For MgO (rock salt), we search for the share of O replaced by S that brings the band gap to 4.57 eV. A result within 0.10 eV counts as a match. The method is mBJ, and the program is VASP 6.6.1. The crystal structures were relaxed with PBE before these calculations. The runs are limited to 0, 25, 50 and 100 %.

At 25 %, the first run gives 5.39 eV. This is above the target. We cannot yet tell which way to move. A second run at 50 % gives 4.62 eV. This is within the tolerance of the target, so the search ends.